### Selection among crystals of three elements by mean nearest-neighbour distance

From a set of 11 crystals of three elements, a crystal with a mean nearest-neighbour distance of 2.7155 Å is sought, with a tolerance of 0.0300 Å. The mean nearest-neighbour distance is computed for one candidate at a time using PBE+U+D3(BJ) in the unnamed plane-wave code. The following table lists the candidates and their known mean atomic mass.

```
candidate  structure  mean atomic mass (u)
Zr3TiO8         Pmm2                  37.5
HfTi3O8         Immm                  37.5
Zn4Te3S        P-43m                  84.5
WMoS4          P-6m2                  68.0
Cd2TeSe        P-4m2                 107.8
Mg5ZnSe6      P4/mmm                  55.1
Na3AgO2         R-3m                  34.8
Hf3TiO8         Immm                  59.3
HfTiO4        I4_1md                  48.4
Mg5ZnO6       P4/mmm                  23.6
Zn4TeS3        P-43m                  60.7
```

Previous calculations on crystals of three elements show a tendency for the mean nearest-neighbour distance to be larger when the mean atomic mass is higher. This tendency informs the choice of the next candidate.

1. Starting with Hf3TiO8, the result obtained is 2.0250 Å.
2. This is too low, so a crystal with a higher mean atomic mass is chosen next: Cd2TeSe, with a mean atomic mass of 107.8 u. It gives 2.7042 Å.

With this result the search is complete after two runs. The crystal matches 2.7155 Å within the tolerance.